For HfSeS (single layer), which biaxial strain in its plane gives a mean nearest-neighbour distance of 2.563 Å within 0.001 Å? Calculations with LDA in GPAW 26.7.0 decide. Restriction: the setting is limited to 0, +0.75, +1.5 and +2.25 %.

Starting at 0 %: 2.550 Å. Result so far: too low. Known relation: stretching a crystal usually moves its atoms apart. Next setting accordingly: +0.75 %. Value: 2.556 Å. The last two runs, joined by a straight line, put the target near +1.62 %. Run at +1.5 %, the closest available: 2.561 Å. Continuing in the same direction, to +2.25 %: 2.567 Å. Search ended without a match. Adjacent settings +1.5 % and +2.25 % bracket 2.563 Å, yet neither is within the tolerance. The nearer result is that of +1.5 %, 2.561 Å. By linear interpolation, the target would be reached at about +1.75 %.

All runs described above are listed below in the order in which they were made.

```
strain (%)  mean nearest-neighbour distance (Å)
0                                         2.550
0.75                                      2.556
1.5                                       2.561
2.25                                      2.567
```